TiSiC2 (R3m): adjusting biaxial strain in the (0001) plane to reach a given density

At what biaxial strain in the (0001) plane does the density of TiSiC2 (R3m) reach 3.540 g/cm³, within 0.006 g/cm³? We answer this with PBE calculations in VASP 6.6.1. The settings open to us are limited to -0.75, 0, +0.75 and +1.5 %.

A first calculation at 0 % yields 3.498 g/cm³.

The value so far is too low. Since stretching a crystal usually lowers its density, the next run uses -0.75 %, which gives 3.537 g/cm³. That falls within the tolerance, which ends the search after two runs.